Here we search 12 crystals of space group I-4m2 for one with a minimum direct gap of 3.330 eV, accepting a deviation of 0.100 eV. The calculations, made one candidate at a time, use GFN1-xTB in tblite 0.8.0.

The following table lists the known mean atomic mass of each crystal.

| candidate | mean atomic mass (u) |
|---|---|
| Si4GeC5 | 24.5 |
| TiSi4C5 | 22.0 |
| Si6PbC7 | 32.8 |
| Si4PbC5 | 38.0 |
| B7As2N5 | 21.1 |
| Si4SnC5 | 29.1 |
| B7P2N5 | 14.8 |
| B7PN6 | 13.6 |
| SiGe | 50.4 |
| B3AsN2 | 22.6 |
| Si4Ge5Sn | 59.4 |
| ZrSi6C7 | 24.6 |

For crystals of space group I-4m2, earlier results suggest a simple rule: where the mean atomic mass is higher, the minimum direct gap is mostly smaller. We let this rule guide the search. For the first run we choose Si4PbC5, and obtain 1.952 eV. The result lies below the target. We therefore turn to B3AsN2, which has a lower mean atomic mass of 22.6 u, and obtain 3.420 eV. Since the value lies within the tolerance, this is the crystal we set out to find. In total the search required two runs.